Suppose we need a crystal with a substitution energy of 4.77 eV, within 0.20 eV, and we have 9 selenium-doped crystals to choose from. The substitution energy is calculated with PBEsol in the unnamed plane-wave code, one candidate at a time. We can draw on earlier calculations here, since they give the distance to the site's neighbours of every candidate. The table that follows summarizes them.

```
candidate   crystal structure                             defect  mean distance to neighbours (Å)
CdAg2SiS4              Pmn2_1         Se-doped, cell of 32 atoms                            2.270
SiO2                       P1         Se-doped, cell of 60 atoms                            2.240
Nb2W2MoS10                  –  Se-doped, sheet, cell of 30 atoms                            2.559
Zr2CN                    R-3m         Se-doped, cell of 28 atoms                            2.529
NbB                      Cmcm         Se-doped, cell of 28 atoms                            2.215
Ti2N                 I4_1/amd         Se-doped, cell of 30 atoms                            2.316
PH4F                   P6_3mc         Se-doped, cell of 36 atoms                            1.518
Pt3Te4                   R-3m         Se-doped, cell of 28 atoms                            2.575
TlAg2I3                  Cmcm         Se-doped, cell of 24 atoms                            2.527
```

Earlier work on selenium-doped crystals shows a trend that helps here, since a larger distance to the site's neighbours tends to come with a lower substitution energy. Following this trend, we can pick the next candidate more sensibly.

1. To get started, we calculate Se-doped SiO2 and obtain 4.29 eV.
2. The result is too low. Following our rule, we turn to Se-doped NbB, which has a smaller distance to the site's neighbours of 2.215 Å, and obtain 3.41 eV.
3. Contrary to the rule, Se-doped NbB takes us further from the target. Clearly the distance to the site's neighbours alone does not decide the outcome, so we carry on. Since the result is too low, the next candidate should have a smaller distance to the site's neighbours. Se-doped PH4F, at 1.518 Å, gives 4.92 eV.

With this result we have found the crystal we were after, and no further calculations are needed. In total, the search for 4.77 eV took three runs.